## Finding the shear strain between [001] and [110] that gives Nb15In (Pm-3m) its target mean nearest-neighbour distance

We want the shear strain between [001] and [110] at which the mean nearest-neighbour distance of Nb15In (Pm-3m) comes to 2.82 Å, give or take 0.01 Å. Calculations with PET-OMat-S in UPET should tell us. We can run the calculations at 0, +1.5, +3 and +4.5 % and at no other settings.

First up is 0 %, giving 2.85 Å. Too high at the very first setting, which was already at the edge of the range. So the search can only continue on one side, and +1.5 % is the next stop. It returns 2.84 Å. The straight line through the two most recent runs hits the target around +4.5 %. At +4.5 %, the nearest available setting, we get 2.80 Å. A straight line through the last two runs reaches the target at about +3.0 %. The nearest available setting is +3 %, which gives 2.82 Å. The search ends here, since this is within the tolerance. Total: four runs.

For reference, here are all the runs described above, in the order they were made:

<table>
<tr><th>strain (%)</th><th>mean nearest-neighbour distance (Å)</th></tr>
<tr><td>0</td><td>2.85</td></tr>
<tr><td>1.5</td><td>2.84</td></tr>
<tr><td>4.5</td><td>2.80</td></tr>
<tr><td>3</td><td>2.82</td></tr>
</table>